I go through 9 crystals that contain phosphorus one by one, calculating the band gap with PW91 in FLEUR MaX-R8.1, until one is within 0.040 eV of 0.247 eV. Before these calculations I had relaxed all crystal structures with LDA.

For all candidates the mean atomic mass is known beforehand, as listed here:

```
candidate         mean atomic mass (u)
Al2AsP (P-4m2)                    40.0
Ga3AsP2 (P3m1)                    57.7
RbGaCuP2 (P-4m2)                  56.1
GaInP2 (P-4m2)                    61.6
Al3AsP2 (P3m1)                    36.3
Ga4SbP3 (P-43m)                   61.7
In2AsP (P-4m2)                    83.9
In3AsP2 (P3m1)                    80.2
Ga2AsP (P-4m2)                    61.3
```

Among crystals that contain phosphorus, a higher mean atomic mass has mostly gone with a smaller band gap in earlier results, so I let the mean atomic mass guide my choice. For Al3AsP2, the first candidate, the band gap is 1.335 eV. That is above the target. I move to a higher mean atomic mass and take Ga4SbP3 (61.7 u), which gives 0.443 eV. Since the value is too high, I pick In3AsP2, whose mean atomic mass is higher at 80.2 u. Result: 0.309 eV. Above target, so I go to In2AsP, with a higher mean atomic mass of 83.9 u, and get 0.255 eV. This is the crystal I was looking for, and the search ends after four runs.